Which of 9 crystals that contain yttrium has a Young's modulus of 49.88 GPa, within 6.00 GPa? The Young's modulus was calculated for one candidate at a time with r2SCAN in VASP 6.6.1. Earlier calculations provide the volume per atom for every candidate, as given in the following table.

```json
[
  {"candidate": "Y2GaN3 (I4/mmm)", "volume per atom (Å³)": 13.33},
  {"candidate": "Y3InP4 (Pm-3m)", "volume per atom (Å³)": 22.72},
  {"candidate": "YPtSb (half-Heusler)", "volume per atom (Å³)": 23.80},
  {"candidate": "YSc2GaN4 (R-3m)", "volume per atom (Å³)": 11.72},
  {"candidate": "YP (rock salt)", "volume per atom (Å³)": 22.93},
  {"candidate": "Sr2YFeO6 (Fm-3m)", "volume per atom (Å³)": 13.01},
  {"candidate": "YNiSb (half-Heusler)", "volume per atom (Å³)": 21.17},
  {"candidate": "YPdSb (half-Heusler)", "volume per atom (Å³)": 23.71},
  {"candidate": "YCdPd (half-Heusler)", "volume per atom (Å³)": 24.30}
]
```

Earlier results for crystals that contain yttrium show that those with a larger volume per atom mostly have a lower Young's modulus. This tendency guides the choice of the next candidate.

Starting with Sr2YFeO6, the result is 185.11 GPa. The next candidate is YPdSb, selected for its larger volume per atom of 23.71 Å³, since the previous value was too high. Its result is 122.53 GPa. To lower the result, a candidate with a larger volume per atom is needed. YCdPd, at 24.30 Å³, gives 53.07 GPa. Since the value is within the tolerance, this crystal is identified as the one sought, and no further candidates need to be examined.